Exercise: searching crystals of space group I-42d for a wanted effective hole mass

Which crystal has an effective hole mass of 0.66 mₑ, within 0.06 mₑ? There are 13 crystals of space group I-42d to choose from. We calculate the effective hole mass for one at a time, with GLLB-SC in GPAW 26.7.0. The structures used here come from an earlier relaxation with PBEsol.

From earlier calculations, each candidate has a known minimum direct gap. The table gives them.

```
candidate	minimum direct gap (eV)
SiTe2	2.02
CuPN2	4.12
AgGaS2	2.23
LiAlTe2	3.95
LiInTe2	2.62
ZnSiP2	2.20
CdSiAs2	1.32
GaAgTe2	0.82
LiPN2	7.38
MgGeN2	4.54
LiGaTe2	2.93
CO2	12.09
AlInAs2	1.66
```

For crystals of space group I-42d, earlier results link the two properties: a larger minimum direct gap mostly comes with a larger effective hole mass. This tells us which candidate to try.

The first candidate is AgGaS2. Its effective hole mass comes out as 0.49 mₑ. We are too low. A crystal with a larger minimum direct gap should help. LiGaTe2 has 2.93 eV and gives 0.40 mₑ. For LiGaTe2 the value moved the wrong way. The rule of thumb fails here. The minimum direct gap alone does not decide the result. We continue. We are too low. A crystal with a larger minimum direct gap should help. MgGeN2 has 4.54 eV and gives 0.65 mₑ. This crystal meets the target of 0.66 mₑ. We stop after three runs.